Which of the oxygen vacancies in crystals that contain oxygen reaches a given defect formation energy

The runs below search 12 oxygen vacancies in crystals that contain oxygen for one whose defect formation energy is 3.45 eV, allowing 0.10 eV either way. Each run covers one candidate and uses PBE in CP2K 2026.2.

Listed below is the maximum shift of a host atom for each candidate, known from calculations carried out earlier.

| candidate | crystal structure | defect | max. shift of a host atom (Å) |
|---|---|---|---|
| Zr3HfO8 | Immm | O vacancy (site 3 of 3), cell of 23 atoms | 0.047 |
| BaZr2PbO6 | Amm2 | O vacancy (6-fold site), cell of 29 atoms | 0.198 |
| GeSn3O8 | P2/m | O vacancy (site 1 of 4), cell of 23 atoms | 0.305 |
| HfO2 | I4_1/amd | O vacancy, cell of 29 atoms | 0.044 |
| ZrHfO4 | Pc | O vacancy (site 1 of 4), cell of 23 atoms | 0.067 |
| Zr2HfTiO8 | P-42m | O vacancy (4-fold site), cell of 23 atoms | 0.131 |
| Sc4SnO8 | C2/m | O vacancy (next to 2 Sc and 1 Sn), cell of 25 atoms | 0.283 |
| TaAsO5 | Pnma | O vacancy (site 1 of 4), cell of 27 atoms | 0.326 |
| YAuO2 | P6_3/mmc | O vacancy, −1.5% biaxial strain in the (0001) plane, cell of 31 atoms | 0.848 |
| Cd2WMoO8 | P2 | O vacancy (site 4 of 4), cell of 23 atoms | 0.824 |
| HfTi3O8 | Pm | O vacancy (site 6 of 8), cell of 23 atoms | 0.533 |
| ZrTi2GeO8 | Pm | O vacancy (site 4 of 8), cell of 23 atoms | 1.319 |

Within oxygen vacancies in crystals that contain oxygen, previous results show an opposite trend between the two properties: as the maximum shift of a host atom increases, the defect formation energy mostly decreases. The next candidate is chosen with this in mind.

The search starts with the O vacancy in TaAsO5, whose defect formation energy turns out to be 1.78 eV.

That is below the target. The next candidate therefore has a smaller maximum shift of a host atom: the O vacancy in HfO2, at 0.044 Å, which gives 6.68 eV.

Drawing a straight line through the last two points gives a maximum shift of a host atom of roughly 0.230 Å for the target, and the nearest remaining candidate, the O vacancy in BaZr2PbO6 (0.198 Å), yields 6.27 eV.

The last result is too high, so a crystal with a larger maximum shift of a host atom is next: the O vacancy in GeSn3O8, whose maximum shift of a host atom is 0.305 Å. It gives 3.49 eV.

With this result the search is complete. It took four runs in total.